Which of 8 crystals of space group P6/mmm that contain copper has a c-axis product of resistivity and mean free path of 7.182 ×10⁻¹⁶ Ω m², within 0.090 ×10⁻¹⁶ Ω m²? We calculate the c-axis product of resistivity and mean free path for one candidate at a time, with PBEsol in VASP. The table below shows the volume per atom for each candidate, taken from earlier calculations.

```
candidate  volume per atom (Å³)
Cu2Mo                     12.63
TiCu2                     12.79
YCu5                      14.32
Ni3CuSn2                  15.68
LiCu2                     12.22
InCu2                     14.64
Cu2W                      12.75
TaCu2                     13.36
```

Earlier results for crystals of space group P6/mmm that contain copper show that those with a larger volume per atom mostly have a larger c-axis product of resistivity and mean free path. We use this to guide the choice. First we calculate TiCu2. We get 6.153 ×10⁻¹⁶ Ω m². The value falls short. We choose YCu5, whose volume per atom of 14.32 Å³ is larger. The calculation yields 6.309 ×10⁻¹⁶ Ω m². Below the target. Next comes InCu2, with a larger volume per atom of 14.64 Å³. It gives 10.733 ×10⁻¹⁶ Ω m². Compare the remaining candidates with the range from 14.32 Å³ to 14.64 Å³. The results so far and the search rule put the wanted volume per atom inside this range. No untried candidate lies inside it. The search therefore ends without a result. Of the crystals computed, YCu5 gives the closest value, 6.309 ×10⁻¹⁶ Ω m².